### Solving for strain along [100] under uniaxial stress at a prescribed mean nearest-neighbour distance of Si3Ge2SnN8 (C2/m)

We seek the strain along [100] under uniaxial stress that brings the mean nearest-neighbour distance of Si3Ge2SnN8 (C2/m) to 1.857 Å, within 0.001 Å, using PBEsol calculations in VASP. The admissible settings are 0, +1.2, +2.4 and +3.6 %, and no others.

First result, at +2.4 %, is 1.866 Å. Result so far: too high. Known relation: stretching a crystal usually moves its atoms apart. Next setting accordingly: 0 %. Value: 1.857 Å. That meets the target: 0 %, with 1.857 Å, after two runs.